### Finding the biaxial strain in the (0001) plane that gives Sn3SeS5 (P3m1) a chosen effective hole mass

At which biaxial strain in the (0001) plane does the effective hole mass of Sn3SeS5 (P3m1) come to 0.52 mₑ, within 0.01 mₑ? We answer this with PBE+D3(BJ) calculations in GPAW. The available settings are -2.25, -1.5, -0.75 and 0 %. No others can be used.

A run at 0 % comes first. It returns 0.56 mₑ.

An extreme setting was tried first. The value there is too high. Only one direction is left open. Setting -0.75 % is run next. It yields 0.52 mₑ. The target of 0.52 mₑ is met within the tolerance. The search stops here.